To find the pressure at which Co3NiSi8 (R-3m) has a mean nearest-neighbour distance of 2.2804 Å (within 0.0030 Å), I ran a series of PBE calculations in Quantum ESPRESSO. Please keep in mind that only 0, 5, 10 and 20 GPa can be computed. Intermediate settings are not accessible.

At 0 GPa, the calculation gives 2.3020 Å.
Because pressure usually brings the atoms closer together, and the current value is too high, the appropriate next step is 5 GPa. The run there gives 2.2818 Å.
With the result inside the tolerance, the search stops at this point.